The goal is a crystal with a formation energy of -0.26 eV/atom. A deviation of up to 0.04 eV/atom is accepted. There are 16 crystals of space group P3m1 that contain selenium to choose from. We calculate them one by one with rVV10 in VASP. The mean nearest-neighbour distance of each candidate is known from earlier calculations. The values are listed below.

| candidate | mean nearest-neighbour distance (Å) |
|---|---|
| ScGaGe2Se5 | 2.711 |
| TiSnSe2S2 | 2.589 |
| Bi5PTe3Se3 | 3.026 |
| W2Te3Se | 2.714 |
| ReMoSe3S | 2.529 |
| Ti3VSe2S6 | 2.465 |
| WSnSeS3 | 2.559 |
| Ti2CrSe2S4 | 2.449 |
| W3MoSe2S6 | 2.466 |
| TaMoTeSe3 | 2.642 |
| GeBiSb3Se7 | 2.889 |
| ScGe2SbSe5 | 2.780 |
| Sn2Te3Se | 3.070 |
| NbMoTeSe3 | 2.644 |
| MgPbSe2 | 2.693 |
| NbSnTeSe3 | 2.769 |

Earlier work on crystals of space group P3m1 that contain selenium shows a trend. A larger mean nearest-neighbour distance mostly comes with a higher formation energy. The next candidate is chosen with this in mind. The first candidate is ScGe2SbSe5. Its formation energy comes out at -0.64 eV/atom. Since the result is too low, Bi5PTe3Se3 comes next. Its mean nearest-neighbour distance of 3.026 Å is larger. The calculation gives -0.23 eV/atom. This meets the target of -0.26 eV/atom, so the search ends here.